Pressure as a means of setting the volume per atom of ZrWS4 (P2/m)

The aim is to identify the pressure for which ZrWS4 (P2/m) exhibits a volume per atom of 18.838 Å³ within 0.030 Å³. The calculations employ rev-vdW-DF2 as implemented in VASP. In the present work, only the settings 0, 0.5, 1 and 1.5 GPa were accessible to calculation.

We begin at 1 GPa, which gives 19.025 Å³. The value obtained so far is too high. Since pressure lowers the volume per atom, the next run used 1.5 GPa, which gave 18.840 Å³. With this result inside the tolerance, the search is complete after two runs in total.